The question here is at which biaxial strain in the (100) plane the density of RhRu (C2/m) reaches 12.346 g/cm³, within 0.030 g/cm³, and calculations with PBE in VASP are used to answer it. The calculations, however, can be carried out only at the settings -1.6, -0.8, 0, +0.8 and +1.6 %, and the answer must therefore be sought among these values.

The first run, at +0.8 %, gives 12.032 g/cm³.

It is known that stretching a crystal usually lowers its density. With the current value too low, this fixes the side on which the search must continue, and the run with -0.8 % returned 12.332 g/cm³.

This meets the target 12.346 g/cm³ within the tolerance, which concludes the search after two runs.